At what pressure does the mean nearest-neighbour distance of BaZnSe2 (P3m1) reach 2.6333 Å, within 0.0020 Å? Calculations with PBE in Quantum ESPRESSO 7.5 are used to answer this. Results can be obtained at 0, 0.5, 1, 1.5 and 2 GPa and at no other setting.

Starting at 2 GPa, one obtains 2.6132 Å. It is known that pressure usually brings the atoms closer together. With the current value too low, the appropriate next setting is therefore 1.5 GPa, giving 2.6224 Å.

From the last two runs, a linear estimate puts the target at about 0.91 GPa. At 1 GPa, the nearest setting to this, the result is 2.6321 Å. That result lies within the tolerance, and the search is complete.